Finding the pressure at which CaHfSO2 (P4/mmm) reaches a target lattice parameter a

The target for CaHfSO2 (P4/mmm) is a lattice parameter a of 4.041 Å, within 0.003 Å. The setting to find is the pressure, and SevenNet-l3i5 calculations in SevenNet are used for it. Only a fixed set of settings can be run here: 0, 3, 6 and 9 GPa.

The search begins at 0 GPa, with a result of 4.080 Å. So far the result is too high. We know that pressure usually shortens the lattice parameters. That points to 3 GPa, which gives 4.059 Å. The last two runs, joined by a straight line, point to about 5.6 GPa. So the next run is at 6 GPa, the nearest setting available, and it gives 4.040 Å. That is within the tolerance, so the search stops here.

Below is a summary of the runs, in the sequence they were carried out.

```
pressure (GPa)  a (Å)
0               4.080
3               4.059
6               4.040
```